We search 12 crystals of space group Pmmm for one with a shear modulus of 41.0 GPa, within 2.0 GPa. One candidate at a time is calculated with PET-OMAD-S in UPET. The table below lists the volume per atom for each candidate. These values come from earlier calculations.

```
candidate     volume per atom (Å³)
TiNbSiGe                      15.5
Ag3AuPd3Sb                    16.3
Nb3Al5                        16.1
HfMoO4F2                      15.5
Hf3Ti5N8                      10.2
Ti3NbSi2Ge2                   15.2
GaIn3Te4                      28.0
Mg2Sn2TeSe2S                  24.1
HfNb3Si4                      15.9
Ti2NbVPdSi3                   14.1
HfWO4                         11.8
Ti3VSi4                       13.8
```

The choice is guided by earlier results for crystals of space group Pmmm. In these, the crystals with a larger volume per atom mostly have a lower shear modulus. The first candidate is Nb3Al5. Its shear modulus comes out as 80.0 GPa. This is too high, so the next candidate should have a larger volume per atom. We take Mg2Sn2TeSe2S, whose volume per atom is 24.1 Å³. It gives 28.9 GPa. The value is short of the target, so a crystal with a smaller volume per atom comes next. For Ag3AuPd3Sb, with 16.3 Å³, the result is 41.5 GPa. This crystal meets the target of 41.0 GPa within the tolerance. The search ends here, after three runs.